Selecting from crystals that contain mercury by density

Problem: which of the 10 crystals that contain mercury has a density of 6.0 g/cm³, to within 0.1 g/cm³? The density is calculated with WC in SIESTA, one candidate at a time.

Each candidate's mean atomic mass is already available and is listed here.

| candidate | structure | mean atomic mass (u) |
|---|---|---|
| HgSe | wurtzite | 139.78 |
| CaHgO2 | R-3m | 68.17 |
| HgTe2I | Pmma | 145.67 |
| HgSe2 | Pa-3 | 119.51 |
| ZnHgS2 | P-4m2 | 82.52 |
| Ga2HgTe4 | I-4 | 121.49 |
| Mg3Hg2SeS4 | R3m | 68.13 |
| Be2HgTe2Se | I-4m2 | 92.13 |
| Mg3HgSeS3 | P3m1 | 56.08 |
| Hg4Te3S | P-43m | 152.15 |

Among crystals that contain mercury, a higher mean atomic mass has mostly gone with a higher density in earlier results, and we use this to choose.

The calculation for Mg3HgSeS3, taken first, gives 3.8 g/cm³. Since the value falls short of the target, we choose a higher mean atomic mass: HgSe2 (119.51 u), which gives 7.9 g/cm³. Linearly, the target corresponds to a mean atomic mass of about 90.12 u. Among the remaining crystals, Be2HgTe2Se, with 92.13 u, is nearest. It gives 6.5 g/cm³. The linear estimate for the mean atomic mass is about 82.35 u. The nearest candidate left is ZnHgS2 (82.52 u), giving 6.0 g/cm³. That is close enough to the target, so this crystal is the answer.